# Searching crystals of space group Cmmm for a target density

One at a time, candidates from 13 crystals of space group Cmmm are calculated with PET-MAD-S 1.6 in UPET 0.3.1 until one shows a density of 6.3 g/cm³, within 0.3 g/cm³. For all candidates, the mean atomic mass is known beforehand. It is listed below.

\begin{tabular}{lr}
\hline
candidate & mean atomic mass (u) \\
\hline
CaZnF4 & 30 \\
CaCdF4 & 38 \\
Nb3Au & 119 \\
CuAsF4 & 36 \\
Nb2Al2CN3 & 37 \\
La2TaAlO7 & 54 \\
WSiGe & 95 \\
CaHgF4 & 53 \\
WSiO4 & 46 \\
SrLa & 113 \\
Sc7InN8 & 34 \\
TaVSe5 & 90 \\
InCd & 114 \\
\hline
\end{tabular}

Previous results for crystals of space group Cmmm show mean atomic mass and density rising mostly together, those with a higher mean atomic mass having a higher density. This guides the selection.

For CaZnF4, the first candidate, the calculated density is 3.7 g/cm³.

The value falls short of the target, so the search moves to a higher mean atomic mass, taking CaHgF4 (53 u). Its result is 5.4 g/cm³.

To raise the value, a crystal with a higher mean atomic mass is needed. La2TaAlO7, with 54 u, gives 6.3 g/cm³.

The result agrees with 6.3 g/cm³ within the tolerance, which identifies this crystal as the one sought.